**H2SeO3 (P1): finding the pressure that gives the wanted lattice parameter a**

We look for the pressure at which the lattice parameter a of H2SeO3 (P1) reaches 4.2303 Å, within 0.0300 Å, and answer this with r2SCAN+D3(BJ) calculations in VASP 6.6.1. At present the workflow accepts just the settings 0, 2, 4 and 6 GPa.

Our first run uses 4 GPa and returns 4.0422 Å. The current value is too low, and pressure usually shortens the lattice parameters. The next run therefore uses 0 GPa and returns 4.5026 Å.

By a linear estimate, the target lies at about 2.4 GPa. The run at 2 GPa, the nearest available setting, gives 4.2195 Å. The result matches 4.2303 Å within the tolerance, and the search stops after three runs.